Finding the biaxial strain in the (11-20) plane that gives ZnS (wurtzite) a chosen longitudinal speed of sound

The question here is at which biaxial strain in the (11-20) plane the longitudinal speed of sound of ZnS (wurtzite) reaches 5.48 km/s, within 0.01 km/s. I answered it with PBEsol calculations in Quantum ESPRESSO 7.5. Runs are possible only at the following settings: -3, -2, -1 and 0 %.

The first calculation is at -3 %. The result is 5.54 km/s. A value above the target at the end of the range leaves only one direction open. The run with -2 % comes next and gives 5.51 km/s.

Following a straight line through the last two points, the target lies near -1.0 %. The next run is therefore at -1 %. It gives 5.48 km/s. The target of 5.48 km/s is met within the tolerance. The search took three runs.